Search among 11 crystals of space group C2/m for a shear modulus of 97.22 GPa, within 5.00 GPa. Each candidate is calculated separately with PET-MAD-S 1.6+D3(BJ), using UPET. Previous calculations provide the volume per atom of all candidates. They are collected in the following table.

| candidate | volume per atom (Å³) |
|---|---|
| GeSeS | 21.23 |
| Sc5InN6 | 11.36 |
| Y2Sc2InN5 | 12.83 |
| Bi2TeSeS | 29.63 |
| Sn3Se2S4 | 24.05 |
| Sc4GaN5 | 10.81 |
| ZrHfPt2Se8 | 23.20 |
| Sr2TaInN4 | 13.87 |
| Y6AlInN8 | 13.43 |
| RbK5F6 | 19.05 |
| K4AgAuP2 | 26.89 |

The choice is guided by earlier results for crystals of space group C2/m: in these, a larger volume per atom mostly comes with a lower shear modulus.

The search begins with Sc5InN6, which gives 151.17 GPa.

The value is above the target. The next candidate, RbK5F6, has a larger volume per atom of 19.05 Å³ and yields 20.31 GPa.

A straight line through the last two results puts the target at a volume per atom of about 14.53 Å³. Of the remaining candidates, Sr2TaInN4 comes nearest (13.87 Å³). It gives 97.90 GPa.

The result is within the tolerance, so this is the crystal that was looked for.